Finding the biaxial strain in its plane that gives Hf3TiS8 (single layer) a target ionisation energy

The question is which biaxial strain in its plane gives Hf3TiS8 (single layer) an ionisation energy of 6.53 eV, within 0.02 eV. Runs at several settings with HSE06+D3(BJ) in the unnamed code answer it. The structures used here come from an earlier relaxation with PBEsol. For reference, the available settings are -2, -1, 0, +1 and +2 %, and no others.

The first run, at 0 %, gives 6.75 eV. With the value too high and only one point so far, we add a run at -1 %, which gives 6.64 eV. From the last two runs, a linear estimate gives roughly -2.0 %. The next run is at -2 %, the nearest available setting, with a result of 6.53 eV. The result meets the target within the tolerance, which ends the search after three runs.